We wish to determine the share of In replaced by Al for which GaIn3N4 (Cm) has a band gap of 2.361 eV, allowing a tolerance of 0.200 eV. Each trial is a calculation with r2SCAN, carried out in the unnamed plane-wave code. The search is restricted to the settings at which runs can be performed, namely 0, 33.3, 66.7 and 100 %.

A first calculation at 0 % gives a value of 0.328 eV. The first run was placed at one end of the range of settings, and its result came out too low. Only settings on one side are left to try, so the search moves to 33.3 %, which gives 1.213 eV. A straight line through the last two runs reaches the target at about 76 %. The nearest available setting is 66.7 %, which gives 2.367 eV. This agrees with the target within the tolerance, and the search concludes.